Which of the 12 crystals of three elements has a mean nearest-neighbour distance of 2.6582 Å, within 0.0400 Å, is found by calculating candidates in turn with r2SCAN+D3(BJ)-ATM in the unnamed code.

Known in advance for every candidate: the mean atomic mass.

| candidate | structure | mean atomic mass (u) |
|---|---|---|
| KNbO3 | P4mm | 36.0 |
| In2TeS | P3m1 | 97.3 |
| LaLuO3 | Pnma | 72.4 |
| TaSbBr8 | P2/m | 94.2 |
| BiVO4 | I4_1/a | 54.0 |
| InCuTe2 | I-42d | 108.4 |
| AsPO4 | Cmcm | 28.3 |
| LaTiO3 | Pnma | 47.0 |
| Sr2SnO4 | Cmce | 51.1 |
| NbVO5 | Cm | 32.0 |
| InCu2Ag | P-6m2 | 87.4 |
| Ba3Sn2Te7 | I4/mmm | 128.6 |

In earlier results for crystals of three elements, the mean atomic mass and the mean nearest-neighbour distance mostly rise together: a higher mean atomic mass, a larger mean nearest-neighbour distance. This trend guides the search among the candidates.

LaTiO3 is calculated first and gives 2.0949 Å. Too low. Next is a crystal with a higher mean atomic mass, namely TaSbBr8 (94.2 u), which gives 2.5551 Å. Linear estimate: mean atomic mass about 104.8 u. Nearest remaining candidate: InCuTe2, 108.4 u. Result: 2.6327 Å. This is the crystal that was looked for. The search took three runs.